Biaxial strain in the (001) plane required for a given strain normal to the plane of Zn4Cu4AsP3 (P-43m)

Calculations with PBE, carried out in VASP 6.6.1, are used to find the biaxial strain in the (001) plane that brings the strain normal to the plane of Zn4Cu4AsP3 (P-43m) to 3.01 %, within 0.40 %. Of all possible settings, only -3, -1.5, +1.5 and +3 % are covered by calculations.

At -3 %, the starting point, the result is 3.82 %. So far the result is too high, and a crystal that is stretched in a plane usually gets thinner across it. The search therefore moves to -1.5 %, which gives 1.98 %. Between -3 % and -1.5 %, which are neighbours among the available settings, the result passes through 3.01 %, yet neither run lands within the tolerance. The search ends with -3 % as the closest, at 3.82 %. Interpolating linearly gives about -2.3 %.